Which pressure brings the volume per atom of Au2Bi (cubic Laves) to 21.93 Å³, within 0.02 Å³, was established by successive PBE calculations with Quantum ESPRESSO. Only the settings 0, 0.5, 1 and 1.5 GPa can be examined, as the runs are restricted to these values.

At 1.5 GPa, the initial run yields 21.64 Å³. Because pressure lowers the volume per atom, a result that is too low points to the side of the range where 0.5 GPa lies, and the run at that setting gave 21.84 Å³.

A linear estimate based on the two most recent runs places the target near 0.05 GPa, so the next calculation is made at 0 GPa, the closest available setting. It yields 21.94 Å³. With 21.94 Å³ at 0 GPa, the value agrees with the target of 21.93 Å³, which completes the search.